## Dependence of the band gap of ZnCdSi2O6 (Cm) on the biaxial strain in the (010) plane

A search was made for the biaxial strain in the (010) plane at which the band gap of ZnCdSi2O6 (Cm) equals 1.53 eV to within 0.02 eV, using PBEsol as implemented in GPAW. Calculations are available only at -1.5, -0.75, 0, +0.75 and +1.5 %, so the search is confined to these settings.

The first calculation, at +0.75 %, gives 1.28 eV. Since the value falls short of the target and one run gives no indication of direction, the next calculation is placed at +1.5 %, yielding 1.17 eV. A straight line through the last two results reaches the target at about -0.95 %. The nearest available setting is -0.75 %, which gives 1.52 eV. This lies within the tolerance, and the search ended there.